We look for the strain along [001] under uniaxial stress at which Au3Pd (Cu3Au type) has a density of 17.692 g/cm³, within 0.004 g/cm³, using EAM calculations in LAMMPS 22 Jul 2025. Calculations are available only at the following settings: -3, -1.5, 0, +1.5 and +3 %.

We start at +1.5 % and obtain 17.628 g/cm³. The value so far is too low. Since stretching a crystal usually lowers its density, the next run moves to -1.5 %, which gives 17.682 g/cm³. The direction was right, the step too small. A run at -3 %, further on, gives 17.693 g/cm³. The result is close enough to the target of 17.692 g/cm³, and the search stops here.